At which biaxial strain in the (001) plane does the in-plane stress of Re2MoSe4 (P1) reach -3.091 GPa, give or take 0.300 GPa? Calculations with PET-OMat-S+D3(BJ) in UPET can answer that. Results can be obtained for -1.6, -0.8, +0.8 and +1.6 % and nothing in between.

The first run, at -0.8 %, gives -1.363 GPa. With the current value too high, we can use a simple physical fact. More stretching needs more tensile stress. Following this, the search moves to -1.6 % and obtains -2.887 GPa. This meets the target of -3.091 GPa within the tolerance, so no further runs are needed. In all, the search took two runs.